There are 9 crystals that contain silicon to choose from. We want a bulk modulus of 69 GPa, with a tolerance of 6 GPa. GPAW computes one candidate at a time with RPBE. The volume per atom of every candidate is known from earlier calculations. It is shown below.

```
candidate     structure  volume per atom (Å³)
SiGe              P-6m2                  22.6
SiSn        zinc blende                  28.6
HfPtSi     half-Heusler                  19.3
SiGeSn2           P-4m2                  29.7
SiGe        zinc blende                  22.6
Si3As4            P-43m                  22.8
NiSi2          fluorite                  13.8
SiC           rock salt                   8.5
GeSiC2           P4/mmm                   9.7
```

The choice rests on earlier results for crystals that contain silicon. There, a larger volume per atom mostly comes with a lower bulk modulus.

The search begins with GeSiC2. It gives 191 GPa. Too high. The next candidate needs a larger volume per atom. We take Si3As4, at 22.8 Å³. The result is 53 GPa. The value is too low. We choose SiGe (P-6m2), whose volume per atom is smaller, at 22.6 Å³. It returns 70 GPa. This crystal fits. The search is complete after three runs.